For Al2PN (P3m1), which biaxial strain in the (0001) plane gives a density of 2.711 g/cm³ within 0.008 g/cm³? Calculations with r2SCAN in VASP answer this. We can run at -2, -1, 0, +1 and +2 % and at no other setting.

Run 1 at 0 % gives 2.749 g/cm³. The value so far is too high. Since stretching a crystal usually lowers its density, the next setting is +1 %. It gives 2.708 g/cm³. The result is close enough to 2.711 g/cm³. The search ends here, after two runs. For reference, interpolation puts exactly 2.711 g/cm³ at about +0.93 %.